The aim was to find the pressure at which the density of Y2GaInS6 (P-6m2) reached 4.34 g/cm³, within 0.01 g/cm³. Calculations with LDA in CP2K 2026.2 were used. Runs were possible only at 0, 1.5, 3, 4.5 and 6 GPa.

Run 1 was made at 0 GPa and gave 4.07 g/cm³. The value so far was too low. Since pressure raises the density, the next run used 3 GPa, which gave 4.21 g/cm³. The last two results, joined by a straight line, pointed to about 5.8 GPa. The nearest setting was 6 GPa, which gave 4.34 g/cm³. This was close enough to 4.34 g/cm³ to end the search. In total it took three runs.